Which of 9 crystals of space group R-3c has a lattice parameter a of 5.393 Å, to within 0.020 Å? To answer this, candidates are calculated one after another with PBEsol in the unnamed plane-wave code.

The following table gives the known mean atomic mass for every candidate.

```
candidate,mean atomic mass (u)
TiHgO3,59.3
LaGaO3,51.3
LaAlO3,42.8
AlH3,7.5
LaWN3,73.0
LaMnO3,48.4
TaAgO3,67.4
CdCO3,34.5
LiNbO3,29.6
```

The choice of candidates is guided by earlier results for crystals of space group R-3c, in which a higher mean atomic mass mostly accompanies a larger lattice parameter a.

LiNbO3 is calculated first. Its lattice parameter a is 5.182 Å. Since the result is too low, the search moves to a higher mean atomic mass. The candidate LaAlO3, whose mean atomic mass is 42.8 u, gives 5.353 Å. A linear estimate from the two latest results gives a mean atomic mass of approximately 45.9 u. Of the candidates not yet calculated, LaMnO3 lies nearest at 48.4 u, and it yields 5.504 Å. The screening stops here without a result. Taken together, the computed values and the selection rule indicate a mean atomic mass between 42.8 u and 48.4 u for the wanted crystal, and none of the candidates still untried lies in that range. The value closest to the target of 5.393 Å was 5.353 Å, obtained for LaAlO3.